The question is at which pressure the minimum direct gap of AlB7N8 (P-6m2) reaches 2.68 eV, within 0.03 eV. Calculations with PBE+D3 in CP2K answer it. Runs are available only at the following settings: 0, 1, 2 and 3 GPa.

The search starts at 2 GPa. The value there is 2.44 eV. The value is too low. One run gives no direction. The second run, at 0 GPa, yields 2.74 eV. The results at 0 GPa and 2 GPa bracket the target. A run at 1 GPa lies between them. Its value is 2.58 eV. The settings 0 GPa and 1 GPa are neighbours among those available. The target of 2.68 eV lies between their results. Neither result is within the tolerance. The closer of the two is 0 GPa, with 2.74 eV. A straight line between the two results reaches the target at about 0.4 GPa.